At which biaxial strain in the (110) plane does the in-plane stress of GaInN2 (P-4m2) reach −1.928 GPa, within 0.400 GPa? This section answers the question with PBEsol calculations in VASP. You may choose only among -2, -1, +1 and +2 %, since no other settings can be run.

A first calculation at −2 % yields −4.051 GPa. To correct a value that is too low, we use the fact that more stretching needs more tensile stress. This leads to +1 %, and the run gives 1.810 GPa. A linear estimate from the last two runs puts the target near −0.9 %. The nearest setting we can use is −1 %. It gives −1.950 GPa. This is within the tolerance, so the search ends after three runs.